# What biaxial strain in the (110) plane gives CdO (zinc blende) the strain normal to the plane we are after

To find the biaxial strain in the (110) plane at which CdO (zinc blende) has a strain normal to the plane of −1.2 % (within 0.2 %), I did a series of PBE runs with Quantum ESPRESSO 7.5. I should mention that I'm limited to -2, -1, +1 and +2 %, and runs at any other setting aren't possible.

To begin with I did a run at −1 % and got 1.2 %.

So far the value had come out too high. As a crystal that is stretched in a plane usually gets thinner across it, the sensible next step was +1 %, and that run gave −1.2 %.

That falls within the tolerance, so no further runs were needed.